The question for YAl3O6 (R3) is at which share of Al replaced by Sc its density reaches 4.330 g/cm³, within 0.010 g/cm³. We answer it with MACE-MPA-0+D3(BJ) calculations in MACE. The choice is restricted to the settings we can actually run, which are 0, 33.3, 66.7 and 100 %.

The first run, at 100 %, gives 4.297 g/cm³. The starting run used an end-of-range setting, and the result undershot. Only one side is left to try, so 33.3 % comes next, with a result of 4.409 g/cm³. From the last two runs, a linear estimate lands at about 80 %. The closest setting we can use is 66.7 %. Result: 4.326 g/cm³. That result is within the tolerance, which wraps up the search after three runs.

The table below lists every run from this memo in the order it was carried out.

| share replaced (%) | density (g/cm³) |
|---|---|
| 100 | 4.297 |
| 33.3 | 4.409 |
| 66.7 | 4.326 |